### The biaxial strain in the (010) plane that gives WMo3S8 (Imm2) a chosen density

The task is to find a biaxial strain in the (010) plane for WMo3S8 (Imm2). At that biaxial strain in the (010) plane, the density should be 5.74 g/cm³, within 0.02 g/cm³. Calculations with MACE-MPA-0+D3(BJ) in MACE answer this. The settings at which a calculation may be performed are restricted to -1.2, 0, +1.2 and +2.4 %.

At 0 %, the first run yields 5.64 g/cm³. So far the result was too low. It is known that stretching a crystal usually lowers its density. That pointed to −1.2 % as the next setting. The run gave 5.75 g/cm³. This result is within the tolerance. In total the search used two runs.